Task: find which of 15 point defects in crystals that contain selenium has a change in volume per atom of 1.6 % within 0.2 %, calculating the change in volume per atom with PBE+D3(BJ) in GPAW 26.7.0 for one candidate at a time.

Distance to the site's neighbours for each candidate, from earlier calculations:

| candidate | crystal structure | defect | mean distance to neighbours (Å) |
|---|---|---|---|
| W3MoSe8 | P-6m2 | I-doped, cell of 36 atoms | 2.774 |
| ZrHf3SeS7 | Cm | V-doped, cell of 24 atoms | 2.430 |
| GaIn3Se4 | P3m1 | Sn-doped, cell of 32 atoms | 2.754 |
| Ga2SeS | P3m1 | Sb-doped, cell of 48 atoms | 2.589 |
| Mo4Se3S5 | Pm | 10% Cl | 2.495 |
| Sb2TeSe2 | R3m | 14.3% Bi, +2% biaxial strain in the (0001) plane | 3.027 |
| W2Mo2Se3S5 | P3m1 | Cl-doped, cell of 36 atoms | 2.507 |
| TiSe2 | CdI2 type | 25% P | 2.479 |
| TaSe2 | CdI2 type | 25% Al, −3% biaxial strain in the (0001) plane | 2.513 |
| Ga4TeSeS2 | P3m1 | Al-doped, cell of 32 atoms | 2.379 |
| Mo3SeS5 | Cm | 10% Cl | 2.504 |
| Sn2TeSeS2 | P3m1 | In-doped, cell of 24 atoms | 2.693 |
| TaMoSe4 | P-6m2 | As-doped, cell of 24 atoms | 2.545 |
| GaSe | R3m | Bi-doped, cell of 28 atoms | 2.677 |
| Mo2TeSe3 | P3m1 | Bi-doped, cell of 24 atoms | 2.838 |

Earlier results for point defects in crystals that contain selenium show that those with a larger distance to the site's neighbours mostly have a larger change in volume per atom. This guides the choice. The first candidate is TaSe2 with 25% Al, with a change in volume per atom of 0.4 %. Too low, hence As-doped TaMoSe4, with distance to the site's neighbours 2.545 Å, which is larger. It gives -1.0 %. As-doped TaMoSe4 contradicts the rule of thumb, moving away from the target. The distance to the site's neighbours is not all that counts, and the search goes on. To bring the value up, we go to a larger distance to the site's neighbours. The candidate Sn-doped GaIn3Se4, at 2.754 Å, gives 1.6 %. This is the crystal sought. The search took three runs.